**Which biaxial strain in its plane brings W2Mo2SeS7 (single layer) to the set mean nearest-neighbour distance**

Target: a mean nearest-neighbour distance of 2.437 Å for W2Mo2SeS7 (single layer), within 0.001 Å, to be reached by adjusting the biaxial strain in its plane. Runs use PET-OMat-S in UPET 0.3.1. Runs are possible only at 0, +0.5, +1 and +2 %.

First run at 0 % gives 2.423 Å.

Next run: +1 %, chosen because the value is too low and stretching a crystal usually moves its atoms apart. It gives 2.430 Å.

By a straight line through the last two points, the target lies at about +2.00 %. The run at +2 %, the closest setting available, gives 2.437 Å.

This is within the tolerance, so the search ends.